The target is a density of states near the Fermi level of 0.902 states/eV per atom, with a tolerance of 0.030 states/eV per atom. The candidates are 9 crystals that contain niobium. The density of states near the Fermi level comes from rVV10 calculations in VASP 6.6.1, one crystal at a time.

The volumes per atom of the candidates come from earlier calculations. They are as follows.

```
candidate	structure	volume per atom (Å³)
Nb3GeSnC3	P3m1	17.748
NbSbSe4	P-6m2	25.224
TaNbTeSe3	P3m1	24.413
Ta2NbVN4	Pmm2	10.697
NbRu	CsCl type	16.347
NbVS4	P-6m2	19.063
ZrNbTe2S2	P-6m2	24.349
NbReTeSe3	P3m1	23.541
Zr2TaNbN4	Pmm2	11.675
```

The choice is guided by earlier results for crystals that contain niobium. In these, a larger volume per atom mostly comes with a higher density of states near the Fermi level. First candidate: Ta2NbVN4, with a density of states near the Fermi level of 0.074 states/eV per atom. Too low. NbReTeSe3 is chosen next for its larger volume per atom of 23.541 Å³. The result is 0.885 states/eV per atom. NbReTeSe3 meets the target with 0.885 states/eV per atom.